Which of 10 films with (0001) faces has an ionisation energy of 5.0 eV, within 0.2 eV? To answer this, I calculated the ionisation energy of one candidate after another with r2SCAN in VASP. Before these calculations, I relaxed all structures with PBE.

The table below gives the band gap of every candidate, taken from earlier calculations.

```
candidate      crystal structure                              film  band gap (eV)
MgO(0001)               P6_3/mmc                            12.7 Å            3.9
Li3Sb(0001)             P6_3/mmc                            16.7 Å            1.1
Ge4H(0001)                     –  13 Å, H-capped, H at the surface            0.2
GeO2(0001)                P3_121                            13.4 Å            3.9
AlGaO3(0001)                 R-3                            17.9 Å            4.2
NaLi2Bi(0001)                  –            8 Å, Na at the surface            0.4
In2S3(0001)                 R-3c                            11.9 Å            1.2
Ge3H(0001)                     –  10 Å, H-capped, H at the surface            0.4
Si3N4(0001)               P6_3/m                             4.4 Å            1.6
Rh2O3(0001)                 R-3c                             7.0 Å            0.5
```

In earlier results for films with (0001) faces, the ones whose band gap is larger mostly have an ionisation energy that is higher. This trend, which I apply only within films with (0001) faces, guided the choice.

The first candidate is NaLi2Bi(0001), whose ionisation energy comes out as 1.9 eV. The value is below the target. Moving to a larger band gap, I calculated GeO2(0001), whose band gap is 3.9 eV, and found 8.8 eV. A straight line through the last two results puts the target at a band gap of about 2.0 eV. Of the remaining candidates, Si3N4(0001) comes nearest (1.6 eV), and it gives 6.0 eV. Since the result exceeds the target, the next candidate has a smaller band gap. I took Rh2O3(0001) (0.5 eV) and obtained 5.1 eV. That is within the tolerance of the target, and I stopped the search at this crystal.